The aim is to find, among 11 crystals that contain copper, one with a Debye temperature of 136 K, within a tolerance of 9 K. The calculations use PET-OMat-S in UPET 0.3.1 and are done one candidate at a time. We already have the volume per atom of every candidate from earlier calculations. These values are:

| candidate | volume per atom (Å³) |
|---|---|
| Li2CuGe (F-43m) | 13.20 |
| NbNiCu2 (F-43m) | 13.21 |
| MnNi2Cu2 (I4/mmm) | 11.64 |
| Cu2GeSe2S (Cmc2_1) | 21.04 |
| CrCuAsBr (R3m) | 20.67 |
| InCuSeS (Cc) | 23.46 |
| CuAgHgGeS4 (Ama2) | 22.43 |
| Al5CuWMo (P4/mmm) | 14.78 |
| Fe6CuPt (P4/mmm) | 12.31 |
| Rb2CuPbBr6 (Fm-3m) | 33.97 |
| LiMn2CuO4 (P-1) | 12.09 |

In earlier results for crystals that contain copper, the Debye temperature was mostly lower when the volume per atom was larger. The next candidate is chosen with this in mind.

For the first candidate, Cu2GeSe2S, the Debye temperature comes out as 275 K.

The result lies above the target, so the search moves to a larger volume per atom. InCuSeS, at 23.46 Å³, gives 246 K.

The last two results, joined by a straight line, suggest a volume per atom of about 32.64 Å³. Among those left, Rb2CuPbBr6 (33.97 Å³) is closest. The result is 134 K.

That matches the target of 136 K, so this crystal is the one sought.